Mean nearest-neighbour distance of GaAlN2 (P3m1) as a function of thickness of a film with (11-20) faces

The thickness of a film with (11-20) faces at which the mean nearest-neighbour distance of GaAlN2 (P3m1) reaches 1.848 Å, within 0.001 Å, is sought by calculations with LDA in VASP. The available settings are limited to 4.7, 6.2, 7.8 and 9.4 Å.

A first run is made at 6.2 Å and gives 1.831 Å. The value lies below the target. To establish the direction, a further run is made at 4.7 Å, which gives 1.830 Å. As the result moved away from the target, the next run is placed on the other side, at 7.8 Å, where 1.848 Å is obtained. This is within the tolerance, and the search ends after three runs.